### Search among crystals of four elements for a target density

To identify which of 11 crystals of four elements reaches a density of 5.87 g/cm³, within 0.10 g/cm³, the candidates are calculated in turn with PBEsol in Quantum ESPRESSO.

For every candidate, the mean atomic mass is already available, as listed below.

```
candidate           mean atomic mass (u)
AlGaIn2Sb4 (P-42m)                101.67
Sr2VAlO6 (P4/mmm)                  34.92
Ca6SiGeN2 (Fm-3m)                  36.92
MgGa4CdO8 (F-43m)                  38.83
TiTaAl3Co3 (Pmm2)                  60.82
Li2TaVO6 (R-3)                     34.18
YSc6InN8 (C2/m)                    36.59
BaCaSn2O6 (Fm-3m)                  51.08
Sr2CrAuO4 (P4/mmm)                 61.03
HfNbAlC (P6_3mc)                   77.60
La2MgTiO6 (P2_1/c)                 44.60
```

Earlier results for crystals of four elements indicate that a higher mean atomic mass mostly comes with a higher density, and the candidates are chosen with this in mind. HfNbAlC is calculated first and yields 8.49 g/cm³. This is too high, so a crystal with a lower mean atomic mass is taken next: MgGa4CdO8, with 38.83 u. It gives 5.87 g/cm³. The target is met by this crystal, so no further candidates are examined.